We search for the pressure at which the density of HfSnO4 (P-4m2) reaches 9.29 g/cm³ within 0.03 g/cm³, using r2SCAN calculations in GPAW. The available settings are limited to 0, 3, 6, 9 and 12 GPa.

We start at 0 GPa and obtain 8.88 g/cm³. So far the result is too low. From physics, pressure raises the density. This points to 6 GPa, and the run gives 9.15 g/cm³. From a straight line through the two most recent runs, the target lies at roughly 9.1 GPa. At 9 GPa, the closest available setting, we find 9.28 g/cm³. The result meets the target of 9.29 g/cm³ within the tolerance, so the search stops after three runs.